## Finding the biaxial strain in its plane at which Hf2Pt2Se3S5 (single layer) has a given minimum direct gap

Find the biaxial strain in its plane for which the minimum direct gap of Hf2Pt2Se3S5 (single layer) equals 2.11 eV, within 0.01 eV. The calculations use HSE06@PBE and run in GPAW 26.7.0. Before these calculations, the structures had been relaxed with PBEsol. Only the following settings can be computed: 0, +0.75, +1.5 and +3 %.

At 0 %, the first calculation gives 1.95 eV.

The first run used a setting at one end of the range, and its value is too low. Only settings on one side remain. The next run uses +0.75 %. It gives 2.05 eV.

A linear estimate from the last two runs gives about +1.20 %. The nearest available setting is +1.5 %. There we get 2.12 eV.

This is within the tolerance, so the search ends.